# Dependence of the volume per atom of Ga2In2GeO8 (C2/m) on the biaxial strain in the (001) plane

The aim here is to find the biaxial strain in the (001) plane that gives Ga2In2GeO8 (C2/m) a volume per atom of 12.365 Å³ within 0.020 Å³. All calculations were done with PBEsol in VASP 6.6.1. Only -3, -2, -1 and 0 % can be used as settings.

Starting at 0 %, I obtain 12.506 Å³. The value so far is too high. Since stretching a crystal usually gives it more volume, I moved to −2 %, which gave 12.223 Å³.

A straight line through the last two runs reaches the target at about −1.0 %. The nearest available setting is −1 %, which gives 12.364 Å³. This is within the tolerance of the target, so I stopped the search here.